Which of 13 point defects in crystals that contain antimony reaches a change in volume per atom of -3.362 %, within 0.300 %? LAK calculations in VASP 6.6.1 test one candidate at a time. The table lists the distance to the site's neighbours of each candidate, as known from earlier calculations.

\begin{tabular}{lrrr}
\hline
candidate & crystal structure & defect & mean distance to neighbours (Å) \\
\hline
AlGa2InSb4 & Pm & Pb-doped, cell of 32 atoms & 2.989 \\
GaIn3SbAs3 & Pmm2 & 16.7\% Te, +1\% biaxial strain in the (001) plane & 2.855 \\
Al3SbAs2 & P3m1 & 16.7\% Be & 2.410 \\
CaMg2Sb2 & P-3m1 & 16.7\% Ge & 2.911 \\
Ni3Sn2Sb2 & C2/m & 25\% Si, −1\% biaxial strain in the (001) plane & 2.466 \\
Al5InSb6 & Pm & Sn-doped, cell of 24 atoms & 2.934 \\
Al2B3Sb5 & Imm2 & 20\% Te & 2.377 \\
MnPtSb & half-Heusler & Sn-doped, cell of 24 atoms & 2.739 \\
BSb & zinc blende & Ga-doped, cell of 54 atoms & 2.518 \\
In5Sb4As & I-4m2 & 20\% Ti & 2.810 \\
Mo3Sb7 & Im-3m & 7.14\% As & 2.771 \\
Ga4SbAs3 & P3m1 & Pb-doped, cell of 32 atoms & 2.826 \\
In2SbAs & P-4m2 & 25\% Zn & 2.610 \\
\hline
\end{tabular}

The choice is guided by earlier results for point defects in crystals that contain antimony: a larger distance to the site's neighbours has mostly come with a larger change in volume per atom.

First up is Sn-doped MnPtSb, at -0.104 %.

To come down, the next choice is Al3SbAs2 with 16.7% Be, whose distance to the site's neighbours of 2.410 Å is smaller. It gives -3.748 %.

Linear estimate: a distance to the site's neighbours of about 2.445 Å. Nearest remaining candidate Ni3Sn2Sb2 with 25% Si (2.466 Å), result -2.859 %.

Search closed without a match. The results so far and the search rule place the wanted crystal at a distance to the site's neighbours between 2.410 Å and 2.466 Å, but none of the untried candidates falls in that range. The closest result was that of Al3SbAs2 with 16.7% Be, at -3.748 %.